# Screening crystals that contain vanadium for a prescribed formation energy

To identify which of 10 crystals that contain vanadium has a formation energy of 0.504 eV/atom within 0.090 eV/atom, we compute the formation energy of individual candidates sequentially with PBEsol in Quantum ESPRESSO.

For each candidate, the mean nearest-neighbour distance has been determined in earlier calculations. These values are collected below.

```
candidate         mean nearest-neighbour distance (Å)
V4Co4N (Imm2)                                    2.01
VPb3 (Pm-3n)                                     3.05
HfTi2VO8 (P-1)                                   1.94
HfTiVN3 (I4mm)                                   2.05
V2CO (R-3m)                                      2.03
VTl3Se3S (R3m)                                   2.51
TaV4Mo (F-43m)                                   2.61
VPb2 (P6_222)                                    2.96
Ta2VCN2 (P3m1)                                   2.16
Ti2TaVSe8 (Cmm2)                                 2.46
```

Within crystals that contain vanadium, a larger mean nearest-neighbour distance has mostly been found together with a higher formation energy in previous results, and this observation informs which candidate is examined next.

We begin with VTl3Se3S, for which the formation energy comes out as -0.512 eV/atom. This result is too low, so a crystal with a larger mean nearest-neighbour distance is chosen next: VPb2, with a mean nearest-neighbour distance of 2.96 Å. It gives 0.524 eV/atom. After two runs, VPb2 is found to meet the target, with 0.524 eV/atom.